This section looks for a maximum zone-centre phonon frequency without LO shift of 181.4 cm⁻¹ among 8 crystals of space group Fd-3m, with a tolerance of 30.0 cm⁻¹. Calculations use PET-MAD-S 1.6 in UPET and are done one by one. For each candidate, the mean atomic mass is known in advance. The values are:

```
candidate,mean atomic mass (u)
Ga3Te4,103
CsW2S6,77
Zn3O4,37
In3Te4,122
Al3Te4,84
CsW2N6,65
Al3S4,30
Ge3N4,39
```

Earlier data on crystals of space group Fd-3m show a trend. A higher mean atomic mass mostly comes with a lower maximum zone-centre phonon frequency without LO shift.

The search begins with Al3S4. The calculated maximum zone-centre phonon frequency without LO shift is 406.2 cm⁻¹. The value is above the target, so we pick a higher mean atomic mass. CsW2N6 has 65 u and gives 804.2 cm⁻¹. Contrary to the rule of thumb, the result for CsW2N6 moved away from the target. The mean atomic mass is not the only factor here. We go on. To bring the value down, a crystal with a higher mean atomic mass is chosen. This is In3Te4 (122 u), which gives 148.9 cm⁻¹. The value is below the target, so we pick a lower mean atomic mass. Ga3Te4 has 103 u and gives 177.1 cm⁻¹. This meets the target of 181.4 cm⁻¹. The search ends here.